Among 12 crystals that contain strontium, we seek one whose elastic constant C44 is 66 GPa within 2 GPa, calculating candidates one by one with rigid-ion Morse in LAMMPS. Values of the mean nearest-neighbour distance, known from earlier calculations, are given for each candidate in the table below.

| candidate | mean nearest-neighbour distance (Å) |
|---|---|
| Ba2SrSn3O9 (P-3m1) | 2.2209 |
| Sr3MgO4 (P4/mmm) | 2.3547 |
| Sr2ZrTiO6 (P4/mmm) | 2.1473 |
| Sr3ZnO4 (Pm-3m) | 2.5011 |
| SrTiAl2O6 (P4/mmm) | 2.0028 |
| Ba2SrO3 (P-3m1) | 2.6702 |
| SrTiFe2O6 (R3) | 1.9715 |
| Sr2ZrSnO6 (P4/mmm) | 2.2140 |
| SrMgO2 (R-3m) | 2.2924 |
| Sr2CaTi2O7 (I4mm) | 2.0877 |
| SrO (rock salt) | 2.5726 |
| Sr3Zr2SnO9 (P4/mmm) | 2.2254 |

Among crystals that contain strontium, a larger mean nearest-neighbour distance mostly goes with a lower elastic constant C44, according to earlier results. The search uses this trend to pick the next candidate. First, Sr2ZrTiO6 is calculated, giving an elastic constant C44 of 91 GPa. The value is too high, which points to a larger mean nearest-neighbour distance. The next candidate, Sr3MgO4 at 2.3547 Å, gives 34 GPa. Joining the last two points by a straight line gives about 2.2383 Å as the mean nearest-neighbour distance for the target. Among those left, Sr3Zr2SnO9 at 2.2254 Å is nearest, with a result of 76 GPa. With the result above the target, the search moves to a larger mean nearest-neighbour distance and takes SrMgO2 (2.2924 Å), which gives 67 GPa. This is the crystal sought, and the search ends.